Tuning Ba2TaBiO6 (R-3) to a target density by way of the biaxial strain in the (0001) plane

This search looks for the biaxial strain in the (0001) plane that brings the density of Ba2TaBiO6 (R-3) to 7.83 g/cm³, within 0.02 g/cm³, using PET-MAD-S 1.6 in UPET 0.3.1. Possible settings: -2, -1, 0, +1 and +2 % only.

At 0 % the result is 8.02 g/cm³.

Next run: +2 %, chosen because the value is too high and stretching a crystal usually lowers its density. It gives 7.84 g/cm³. The search ends with this run, as the result lies within the tolerance.